This entry identifies which of 8 crystals of space group R-3m has a density of 4.979 g/cm³, within 0.300 g/cm³. It calculates the density for one candidate at a time with PBE in the unnamed code.

The candidates and their known mean atomic masses are as follows.

\begin{tabular}{lr}
\hline
candidate & mean atomic mass (u) \\
\hline
Zr7B & 81.17 \\
WSe4 & 99.94 \\
CdW2 & 160.03 \\
Ge3Te2S & 84.19 \\
Ge4P & 64.30 \\
Ca & 40.08 \\
Hf5C3 & 116.06 \\
LiCrO2 & 22.73 \\
\hline
\end{tabular}

Earlier results for crystals of space group R-3m show that those with a higher mean atomic mass mostly have a higher density. This guides the choice of candidates.

The first candidate is Hf5C3. Its density is 10.971 g/cm³.

Too high. A candidate with a lower mean atomic mass follows, namely Ca at 40.08 u, and yields 1.577 g/cm³.

The last two results, joined by a straight line, point to a mean atomic mass of about 67.60 u. Ge4P (64.30 u) lies nearest and gives 4.770 g/cm³.

Ge4P gives 4.770 g/cm³ and thus meets the target. This ends the search after three runs.